The question was which of 9 crystals that contain aluminium had a band gap of 0.817 eV, within 0.030 eV. The band gap was calculated for one candidate at a time with LDA in SIESTA 5.4.2. The mean nearest-neighbour distance of each candidate, known from earlier calculations, was as follows.

```
candidate          mean nearest-neighbour distance (Å)
Al7Ir (Cmmm)                                      2.71
InAlSb2 (Pmc2_1)                                  2.69
AlIn2N3 (Imm2)                                    1.97
InAlSb2 (R-3m)                                    2.88
ScAlAg2 (Heusler)                                 2.79
Al2GaN3 (I-4m2)                                   1.89
ScAlGa2Se6 (R3)                                   2.52
SrAl4 (I4/mmm)                                    2.75
Al4Sb3As (P3m1)                                   2.57
```

For crystals that contain aluminium, earlier results indicated that the band gap was mostly smaller where the mean nearest-neighbour distance was larger. This rule guided the search.

First, Al7Ir was taken, giving a band gap of 0.000 eV. A candidate with a smaller mean nearest-neighbour distance was needed because the result was too low. ScAlGa2Se6, with 2.52 Å, gave 0.679 eV. Since the value fell short of the target, the next candidate was AlIn2N3, with a smaller mean nearest-neighbour distance of 1.97 Å. Its result was 0.820 eV. This was the crystal sought, and the search ended after three runs.